# Search over share of Na replaced by Li for a target mean nearest-neighbour distance in Na2CO3 (C2/m)

Calculations with PBE in Quantum ESPRESSO were run to find the share of Na replaced by Li that brought the mean nearest-neighbour distance of Na2CO3 (C2/m) to 1.609 Å within 0.006 Å. No runs could be made outside the settings 0, 25, 50, 75 and 100 %.

Run one was done at 25 % and gave 1.622 Å.

Too high. A further run at 0 % was made to establish the direction and returned 1.692 Å.

Reversing direction after the wrong step, a run at 50 % yielded 1.592 Å.

Although 1.609 Å fell between the results for 25 % and 50 %, neither was within the tolerance, and these two settings were adjacent. The closest run was 25 %, which gave 1.622 Å. By linear interpolation, the target corresponded to about 36 %.

A complete log of the runs, in order of execution, follows.

| share replaced (%) | mean nearest-neighbour distance (Å) |
|---|---|
| 25 | 1.622 |
| 0 | 1.692 |
| 50 | 1.592 |